Looking through crystals of space group R-3 for the target mean nearest-neighbour distance

This search covers 12 crystals of space group R-3. The aim is a mean nearest-neighbour distance of 2.247 Å, within 0.010 Å, calculated with PET-OMat-S in UPET, one crystal after another.

The table below gives the mean atomic mass, known in advance, for each candidate.

```
candidate  mean atomic mass (u)
Na2WSnO6                  44.45
MnZnO3                    33.66
MgRuO3                    34.67
VAlO3                     25.18
ZnPtF6                    46.81
AlGaO3                    28.94
Cu2WSnO6                  52.56
LaSn2BiO6                 68.13
TlMo6Te8                 120.06
W3MoO12                   52.47
IrMo3O8                   50.67
Hf3CN                    112.30
```

For crystals of space group R-3, earlier results link a higher mean atomic mass to a larger mean nearest-neighbour distance in most cases. That guides which candidate comes next. We start with TlMo6Te8 and get 2.755 Å. Since the value is too high, we try Cu2WSnO6, which has a lower mean atomic mass (52.56 u). Result: 1.990 Å. From the last two results, a straight line places the target at a mean atomic mass of about 75.24 u. LaSn2BiO6, with 68.13 u, lies closest and yields 2.216 Å. Too low. We pick Hf3CN with a higher mean atomic mass of 112.30 u and obtain 2.253 Å. This crystal is the one the search looks for, so it stops here.